Among 13 crystals of three elements, the task is to find a crystal whose bulk modulus is 52.3 GPa to within 9.0 GPa. The bulk modulus is calculated with r2SCAN, in the unnamed code, candidate by candidate.

Earlier calculations give the following volume per atom for each candidate.

| candidate | structure | volume per atom (Å³) |
|---|---|---|
| HfNbC2 | I4_1/amd | 11.82 |
| BaTaS3 | P6_3/mmc | 23.67 |
| AlNiRh | P3m1 | 12.74 |
| Al3GaP4 | Pm | 20.50 |
| RuTeSe | Pmn2_1 | 20.77 |
| V2CrRh5 | Amm2 | 13.44 |
| Al2GaN3 | P3m1 | 10.73 |
| ZrHfPb4 | P-1 | 25.23 |
| TiWN | I4_1md | 11.89 |
| Ta6AlNi | Pm-3 | 16.79 |
| Sc3CoCu2 | P-3m1 | 16.23 |
| MoSiC2 | P3m1 | 11.54 |
| Y2BiSb | P4/mmm | 30.72 |

Among crystals of three elements, a larger volume per atom has mostly gone with a lower bulk modulus in earlier results. The choice follows this.

First comes ZrHfPb4. Its bulk modulus is 78.7 GPa. Too high, so the search moves to a larger volume per atom and takes Y2BiSb, with 30.72 Å³. The result is 61.0 GPa. Close enough to 52.3 GPa, so this crystal is the one looked for.